# The band gap of TiGeO4 (I-4m2) as a function of biaxial strain in the (001) plane

For TiGeO4 (I-4m2), we want the biaxial strain in the (001) plane at which its band gap equals 3.11 eV within 0.01 eV. Runs with r2SCAN in GPAW settle this. All structures used here had first been relaxed with PBEsol. Calculations were possible only at -2.4, -1.2, 0, +1.2 and +2.4 %.

Starting with 0 %, we get 2.93 eV.
Since the value is too low and one run leaves the direction open, we add a run at +1.2 %, giving 2.88 eV.
That moved away from the target, so the next run is on the other side, at −1.2 %, with 3.01 eV.
Drawing a straight line through the last two results, we expect the target at about −3.0 %. The nearest setting we can use is −2.4 %. It gives 3.11 eV.
With this result inside the tolerance, we can stop the search.